Which pressure gives CdTe (wurtzite) the wanted band gap

We searched for the pressure that gave CdTe (wurtzite) a band gap of 1.975 eV, within 0.007 eV. The calculations used mBJ in VASP. The crystal structures had been relaxed with PBEsol before these calculations. Runs were possible only at 0, 0.5, 1, 1.5 and 2 GPa.

A first run at 0 GPa came out at 1.843 eV.

The first run sat at the edge of the available settings, and its value came out too low. That left one side to search. 0.5 GPa came next and gave 1.878 eV.

From the last two runs, a straight line gave about 1.89 GPa. We took 2 GPa, the closest available. It gave 1.973 eV.

This was within the tolerance. The search stopped.